Locating a given density of states near the Fermi level among films with (10-10) faces that contain sulfur

Calculations with r2SCAN in the unnamed plane-wave code are used to find, among 9 films with (10-10) faces that contain sulfur, one whose density of states near the Fermi level equals 0.835 states/eV per atom within 0.020 states/eV per atom. One candidate is calculated at a time.

Earlier calculations give the following values of mean nearest-neighbour distance for the candidates.

| candidate | crystal structure | film | mean nearest-neighbour distance (Å) |
|---|---|---|---|
| TiS(10-10) | NiAs type | 11.3 Å | 2.4111 |
| Ti3S2O(10-10) | – | 8 Å, O at the surface | 2.2914 |
| ZrS(10-10) | – | 12 Å, S at the surface | 2.5704 |
| Ti3SeS2(10-10) | – | 8 Å, Se at the surface | 2.4281 |
| NbS(10-10) | NiAs type | 8.5 Å | 2.4382 |
| Ti3TeS2(10-10) | – | 8 Å, Te at the surface | 2.4623 |
| CoS(10-10) | NiAs type | 5.7 Å | 2.2371 |
| Pd3Te4S2(10-10) | – | 11 Å, S at the surface | 2.5579 |
| Zr4S3N(10-10) | – | 12 Å, N at the surface | 2.4787 |

For films with (10-10) faces that contain sulfur, earlier results indicate that mean nearest-neighbour distance and density of states near the Fermi level mostly move in opposite directions. Candidates with a larger mean nearest-neighbour distance are therefore expected to have a lower density of states near the Fermi level.

Calculated first, CoS(10-10) has a density of states near the Fermi level of 0.960 states/eV per atom. To bring the result down, a crystal with a larger mean nearest-neighbour distance is chosen, namely Ti3S2O(10-10) at 2.2914 Å, and it yields 0.978 states/eV per atom. The result for Ti3S2O(10-10) does not follow the rule of thumb and lies further from the target. The mean nearest-neighbour distance alone is thus an incomplete guide. As the result exceeds the target, the next candidate should have a larger mean nearest-neighbour distance. TiS(10-10), with 2.4111 Å, yields 0.825 states/eV per atom. The search is complete: TiS(10-10) reaches 0.825 states/eV per atom, within the tolerance.